Target: a median optical transition energy of 7.43 eV within 0.01 eV for KHS (Pmc2_1). Variable: share of K replaced by Na. Calculations: PBEsol, GPAW 26.7.0. Given: calculations can be carried out at 0, 25, 75 and 100 % and at no intermediate or further setting.

Starting at 0 %: 7.92 eV.

Since the first run already sat at an end of the range and came out too high, every remaining candidate lies on one side of it. Next: 75 %. Result: 7.45 eV.

The last step went the right way but not far enough, so 100 %, further on, is next. It gives 7.43 eV.

This is close enough to the target, and the search ends here after three runs.